Target: a minimum direct gap of 2.96 eV for SiC (wurtzite), within 0.01 eV. Variable: thickness of a hydrogen-capped film with (10-10) faces. Method: PBE in Quantum ESPRESSO 7.5. The geometries come from an earlier relaxation with PBEsol. Runs can be made only at 8, 10.7, 13.3 and 16 Å. Settings in between cannot be run.

The first run is at 16 Å. It gives 2.91 eV. A value that is too low at an end setting leaves one direction open. The search takes that direction. 10.7 Å gives 3.04 eV.

The results at 10.7 Å and 16 Å bracket the target. So 13.3 Å is next. Result: 2.96 eV. The tolerance is met. The search stops here.